We calculate the minimum direct gap of 13 crystals of space group C2/m one after the other with PBE in VASP 6.6.1, until a value lies within 0.090 eV of 0.693 eV. Earlier calculations already provide the formation energy for each candidate. These values are:

| candidate | formation energy (eV/atom) |
|---|---|
| Y3InN4 | −1.22 |
| Rb2LaLuS4 | −1.85 |
| AlGa2Cu3O6 | −1.57 |
| ZrHfSn2O8 | −2.56 |
| LiTl2Bi3Se6 | −0.52 |
| HfZnTl2S4 | −0.86 |
| Bi4PIO4 | −0.83 |
| YScInN3 | −1.07 |
| Pb4SeS3 | −0.55 |
| YSc6GaN8 | −1.60 |
| ZrZnTl2S4 | −0.85 |
| Hf2In2O7 | −2.53 |
| Y6TaNbO14 | −3.41 |

Earlier results show a trend for crystals of space group C2/m. Those whose formation energy is higher mostly have a smaller minimum direct gap, and this guides the selection. First, Y3InN4 is calculated. Its minimum direct gap is 1.426 eV. To bring the value down, LiTl2Bi3Se6 is chosen for its higher formation energy of −0.52 eV/atom. It yields 0.755 eV. This crystal meets the target of 0.693 eV, and the search stops here.